Picking a crystal by effective electron mass from among crystals that contain zinc

Among 16 crystals that contain zinc, we are looking for one with an effective electron mass of 0.39 mₑ, within 0.01 mₑ. We compute the effective electron mass for one crystal after another, using WC in SIESTA 5.4.2. Here is the minimum direct gap for each candidate, known from earlier calculations:

| candidate | minimum direct gap (eV) |
|---|---|
| HfZnO3 (R-3) | 4.34 |
| TiZn2PbO6 (R3) | 1.27 |
| Zn3CdO4 (Amm2) | 0.40 |
| MgZnTeSe (Pmm2) | 1.31 |
| VZn3N3 (P6_3/mmc) | 0.53 |
| Zn5Se4S (I-4m2) | 1.43 |
| Zn3CdTe4 (Cm) | 1.01 |
| Zn8Se3S5 (P3m1) | 1.56 |
| Zn3HgSe2S2 (Amm2) | 0.82 |
| Zn3Cd2SeS4 (R3m) | 1.37 |
| ZnPbSeS (R3m) | 1.56 |
| ZnSiO3 (R32) | 3.75 |
| ZnCdSiO4 (Imma) | 1.11 |
| Zn3GaInO6 (R3m) | 1.10 |
| ZnGeN2 (I-42d) | 1.64 |
| Na2ZnS2 (P2_1/c) | 2.35 |

We can use a trend from earlier results: among crystals that contain zinc, the minimum direct gap and the effective electron mass mostly rise together. So when the effective electron mass should be larger, we pick a candidate whose minimum direct gap is larger.

Starting with Zn3Cd2SeS4, the effective electron mass is 0.14 mₑ.

This is below the target. The next crystal is ZnSiO3, whose minimum direct gap of 3.75 eV is larger. It gives 0.31 mₑ.

With the value below the target, HfZnO3 is tried next for its larger minimum direct gap of 4.34 eV. The result is 0.39 mₑ.

This is the one, so we stop the search here.